**Finding the biaxial strain in the (001) plane that gives Mg2ZnO3 (I4/mmm) the volume per atom we want**

Which biaxial strain in the (001) plane gives Mg2ZnO3 (I4/mmm) a volume per atom of 9.648 Å³, to within 0.010 Å³? We find out by calculating with rigid-ion Morse in LAMMPS 22 Jul 2025. Here the calculations cover 0, +0.75, +1.5 and +2.25 % and no other settings.

Our first try is at 0 %, and it comes out at 9.370 Å³. Right now we are too low. Here the physics helps: stretching a crystal usually gives it more volume. That points us to +1.5 %, which gives 9.552 Å³. We take a linear estimate through the last two runs: about +2.29 %. The nearest available setting, +2.25 %, gives 9.647 Å³. We are within the tolerance now, so we can stop. In total it takes three runs.